# The surface energy of films that contain niobium compared with a target value

We look for a crystal with a surface energy of 3.4 J/m², allowing 0.1 J/m², among 9 films that contain niobium. One candidate at a time is calculated with r2SCAN+rVV10 in the unnamed plane-wave code.

The following table collects the mean nearest-neighbour distance of the candidates from earlier calculations.

| candidate | crystal structure | film | mean nearest-neighbour distance (Å) |
|---|---|---|---|
| NbAlO4(010) | Pbcn | 16.9 Å | 1.845 |
| NbN(10-10) | NiAs type | 12.9 Å | 2.175 |
| Nb2O5(010) | Pmmn | 19.3 Å | 1.858 |
| Nb2Ni(100) | I4/mcm | 12.3 Å | 2.535 |
| Nb2Al3Cu(10-10) | P6_3/mmc | 4.4 Å | 2.555 |
| NbWMo2(010) | Cmm2 | 9.1 Å | 2.693 |
| NbVO5(010) | Cm | 3.7 Å | 1.739 |
| Ba2YNbO6(110) | Fm-3m | 9.0 Å | 2.149 |
| LiNbO3(0001) | R-3 | 14.2 Å | 1.918 |

For films that contain niobium, previous results suggest a simple guide: where the mean nearest-neighbour distance is larger, the surface energy is mostly higher as well. The candidates are picked with this in mind.

The first candidate is NbVO5(010), with a surface energy of 0.7 J/m². Since the result lies below the target, we turn to a crystal with a larger mean nearest-neighbour distance. This is NbWMo2(010), at 2.693 Å, and it gives 3.3 J/m². This crystal is the one that was looked for, so the search ends here.